## Matching a set density for Cu2SnS3 (Cc) by varying the biaxial strain in the (001) plane

The density of Cu2SnS3 (Cc) is calculated at several values of biaxial strain in the (001) plane with r2SCAN in VASP 6.6.1, until it reaches 4.60 g/cm³ to within 0.01 g/cm³. Runs can be carried out at -2.4, -1.2, 0, +1.2 and +2.4 %, and nowhere in between.

The initial calculation, at 0 %, returns 4.74 g/cm³. At this stage the result is too high. It is known that stretching a crystal usually lowers its density, so the search moved to +1.2 %, which gave 4.67 g/cm³. A linear estimate from the last two runs puts the target at roughly +2.4 %. The closest setting available is +2.4 %, and it gives 4.60 g/cm³. That is close enough to the target of 4.60 g/cm³, and the search stops after three runs.